### Biaxial strain in the (0001) plane needed for a chosen mean nearest-neighbour distance in Sn4Te2Se5S (P3m1)

This search uses PBE+D3(BJ) in VASP 6.6.1 to find out at which biaxial strain in the (0001) plane the mean nearest-neighbour distance of Sn4Te2Se5S (P3m1) comes to 2.777 Å, within 0.001 Å. The available settings are limited to 0, +1, +2 and +3 %.

Run one is at 0 % and comes out at 2.760 Å. So far the result is too low, and stretching a crystal usually moves its atoms apart. That points to +1 %, and the run there gives 2.768 Å.

A linear estimate from the last two runs points to about +2.1 %. The closest setting we can use is +2 %, and it gives 2.777 Å. That falls within tolerance, which finishes the search in three runs.

Here are all the runs from above, in the order they were carried out.

| strain (%) | mean nearest-neighbour distance (Å) |
|---|---|
| 0 | 2.760 |
| 1 | 2.768 |
| 2 | 2.777 |